## Matching a required ionisation energy among films that contain antimony

One at a time, candidates from 12 films that contain antimony are calculated with PBEsol in the unnamed plane-wave code until one shows an ionisation energy of 4.19 eV, within 0.06 eV.

From earlier calculations, the mean nearest-neighbour distances of the candidates are as follows.

| candidate | crystal structure | film | mean nearest-neighbour distance (Å) |
|---|---|---|---|
| Ga2BSbAs2(11-20) | P3m1 | 3.9 Å | 2.23 |
| K2HfSb2S6(10-10) | P-3 | 11.7 Å | 2.59 |
| MgSb2O6(100) | P4_2/mnm | 7.0 Å | 1.95 |
| Na3SbSe4(001) | I-43m | 18.5 Å | 2.69 |
| AlGa4Sb5(11-20) | R3m | 8.7 Å | 2.64 |
| Al2SbP(11-20) | P3m1 | 10.2 Å | 2.42 |
| Ga3InSb2AsP(010) | Cm | 6.3 Å | 2.47 |
| GaInSb2(100) | Pmn2_1 | 8.9 Å | 2.69 |
| Al2Ga3Sb4As(100) | Imm2 | 8.6 Å | 2.59 |
| Al2Ga3InSb6(10-10) | P31m | 19.7 Å | 2.65 |
| Sr2MgSb2(100) | Cmc2_1 | 4.7 Å | 2.94 |
| CaAgSb(010) | Pnma | 6.8 Å | 2.89 |

Since earlier results for films that contain antimony mostly pair a larger mean nearest-neighbour distance with a lower ionisation energy, the candidates are chosen accordingly.

Sr2MgSb2(100) is taken first, with a result of 3.74 eV.

This is too low, so a crystal with a smaller mean nearest-neighbour distance comes next: CaAgSb(010), with a mean nearest-neighbour distance of 2.89 Å. It gives 4.20 eV.

This crystal meets the target, and the search ends after two runs.